This search looks for the biaxial strain in the (001) plane that brings the volume per atom of GaAlN2 (P-4m2) to 10.96 Å³. A deviation of up to 0.02 Å³ is accepted. All runs use PET-MAD-S 1.6+D3(BJ) in UPET. Only the settings -2, -1, 0, +1 and +2 % were available for the runs.

A first calculation at 0 % returns 10.81 Å³. The value obtained so far is too low. Since stretching a crystal usually gives it more volume, the search moves to +1 %. This run gives 10.91 Å³. The result moved toward the target but fell short. We continue to +2 %. This gives 11.00 Å³. The target of 10.96 Å³ is not reached within the tolerance by any available setting. It lies between the results of the neighbouring settings +1 % and +2 %. The nearer result is 11.00 Å³, obtained with +2 %. A linear estimate places the target at about +1.6 %.